### Which share of Sn replaced by Ge sets the electronic permittivity of Sn2SeS3 (C2) to a given value

The aim is the share of Sn replaced by Ge at which Sn2SeS3 (C2) has an electronic permittivity of 5.45 (tolerance 0.02). Runs were done with r2SCAN in the unnamed plane-wave code. There are no runs outside 0, 25, 50, 75 and 100 %, so intermediate settings cannot be checked.

At 25 % the result is 5.38.

Below the target, and one run cannot tell which way to move. At 0 %: 5.31.

The last two runs, joined by a straight line, reach the target at roughly 50 %. At 50 %, the nearest possible setting, the result is 5.49.

Neither 25 % nor 50 % gets within the tolerance, although the two are neighbours and their results enclose 5.45. Closest: 50 % (5.49). If the value varied linearly between them, the target would be reached at about 41 %.